The aim is to find the share of S replaced by Se at which PbS2 (Fd-3m) attains a lattice parameter a of 11.097 Å (tolerance 0.020 Å). Calculations with r2SCAN in the unnamed code are used to answer this. Calculations are available only at the following settings: 0, 37.5, 62.5, 75 and 100 %.

The first run, at 75 %, gives 11.157 Å. The first value lies above the target. To determine which way to proceed, a second calculation is made at 37.5 %, giving 10.996 Å. A linear estimate from the last two results places the target near 61 %. At 62.5 %, the closest setting available, the value is 11.105 Å. This meets the target within the tolerance. The search concludes after three runs.